The question here is which thickness of a film with (100) faces gives TiSiO4 (Cmmm) a mean nearest-neighbour distance of 1.788 Å, within 0.002 Å, and we settled it with r2SCAN calculations in the unnamed code. Calculations are available only at 6.3, 9.4, 12.6 and 15.7 Å, so the answer is limited to these settings.

At 9.4 Å, the starting point, the result is 1.774 Å.

Since the value is too low and one run cannot tell which way to go, we checked 15.7 Å as well and found 1.788 Å.

With this the target of 1.788 Å is met within the tolerance, and the search is complete.